For 14 crystals of three elements, the minimum direct gap is calculated successively with LDA in CP2K until one is found with a value of 2.37 eV, within 0.09 eV. The crystal structures used in these calculations had previously been relaxed with rev-vdW-DF2.

The following table lists the candidates together with their mean atomic mass, which is already known.

| candidate | structure | mean atomic mass (u) |
|---|---|---|
| ZnPbO2 | P4mm | 76 |
| Mg3GeO4 | Cm | 26 |
| B2SbN3 | C2/m | 31 |
| AlBP2 | Pmm2 | 25 |
| InB7N8 | Cmm2 | 19 |
| ZnSnO2 | Pmm2 | 54 |
| AlB5N6 | Amm2 | 14 |
| AlB2N3 | Amm2 | 15 |
| MgSnO2 | Aem2 | 44 |
| BSbN2 | P-3m1 | 40 |
| Sc2Ge2S5 | P-3m1 | 44 |
| GeSn3O4 | Cm | 62 |
| CdSn3O4 | P4mm | 67 |
| Sc4Te5Se | Cm | 90 |

Earlier results for crystals of three elements show that those with a higher mean atomic mass mostly have a smaller minimum direct gap, and this tendency guides the choice of candidates. The initial candidate, Sc4Te5Se, gives a value of 0.34 eV. Because this value is below the target, the next calculation concerns BSbN2, whose mean atomic mass is lower, at 40 u. It returns 2.27 eV. A linear estimate from the last two results puts the target near a mean atomic mass of 37 u. Of the candidates still available, B2SbN3, at 31 u, is closest, and its calculation yields 0.57 eV. The calculation for B2SbN3 departs from the target rather than approaching it. This indicates that other factors besides the mean atomic mass play a part. The search goes on. As the result is too low, AlB5N6 is chosen next, its mean atomic mass of 14 u being lower. It produces 2.88 eV. According to a straight line through the two most recent results, the target corresponds to a mean atomic mass of about 18 u. The candidate closest to this value is InB7N8, with 19 u, and it produces 2.70 eV. A straight line through the last two results places the target at a mean atomic mass of about 28 u. Among the remaining candidates, Mg3GeO4 comes nearest, with 26 u, and gives 2.39 eV. With this value the search is complete, as this crystal meets the requirement.